Finding the strain along [110] under uniaxial stress that gives LaTeCl (P4/nmm) a chosen density

For LaTeCl (P4/nmm), the strain along [110] under uniaxial stress is to be found at which the density comes to 5.92 g/cm³ ± 0.01 g/cm³. Each setting is calculated with PET-OMat-S in UPET 0.3.1. Calculations are available only at the following settings: -3.6, -2.4, -1.2 and 0 %.

A first calculation at -2.4 % returns 5.88 g/cm³. The value so far is too low. Since stretching a crystal usually lowers its density, the next run moves to -3.6 %, which gives 5.92 g/cm³. That is within the tolerance, and no further run is needed.